We sought the pressure at which the basal-plane Drude plasma energy of ZrAg (P4/nmm) reaches 4.94 eV, within 0.02 eV, using r2SCAN calculations in the unnamed code. Within this study, runs can be made at 0, 3, 6, 9 and 12 GPa and at no other setting.

The first run, at 3 GPa, gives 4.74 eV. Being too low, the result alone does not indicate the way to go, so we tried 0 GPa next and obtained 4.63 eV.

A straight line through the last two runs reaches the target at about 8.5 GPa. The nearest available setting, 9 GPa, gives 4.91 eV. Because the previous step did not go far enough, the next run was at 12 GPa. It gives 5.00 eV. The search ended without a match. Although the target of 4.94 eV falls between the results for 9 GPa and 12 GPa, which are adjacent settings, both lie outside the tolerance. Of the two, 9 GPa comes closest (4.91 eV). A straight line between them reaches the target at roughly 10.0 GPa.